## Searching crystals that contain barium for a given band gap

The task is to find, among 12 crystals that contain barium, a crystal whose band gap is 3.9 eV within 0.2 eV. I run vdW-DF-cx in SIESTA 5.4.2 for one candidate after another. The crystal structures come from an earlier relaxation with PBE.

The mean atomic mass is known for all candidates. The table below shows it.

| candidate | structure | mean atomic mass (u) |
|---|---|---|
| BaSnS3 | P6_3/mmc | 70.44 |
| Ba2TiSnO6 | P4/mmm | 53.72 |
| BaMnPbSb | Imm2 | 130.31 |
| BaClF | P4/nmm | 63.93 |
| BaZnBO3F | P-6 | 40.07 |
| BaPSe3 | P2_1/c | 81.04 |
| Ba3MgZn2B3O9F3 | R3 | 38.12 |
| BaMnSbF | P4/nmm | 83.26 |
| BaHfTi2O6 | R32 | 50.75 |
| BaMnGe | P4/nmm | 88.30 |
| Ba2SrZr3O9 | Amm2 | 52.00 |
| BaHf2SnO6 | P4/mmm | 70.90 |

Earlier results for crystals that contain barium show that those with a higher mean atomic mass mostly have a smaller band gap. I use this to choose the next candidate. Starting with BaMnPbSb, I find 0.0 eV. Since the value is too low, I move to BaPSe3, whose mean atomic mass is lower at 81.04 u. The result is 2.2 eV. I draw a straight line through the last two points and read off a mean atomic mass of about 42.97 u. Among those left, BaZnBO3F (40.07 u) is nearest, and I get 3.8 eV. So this crystal is the one I wanted, and I stop here.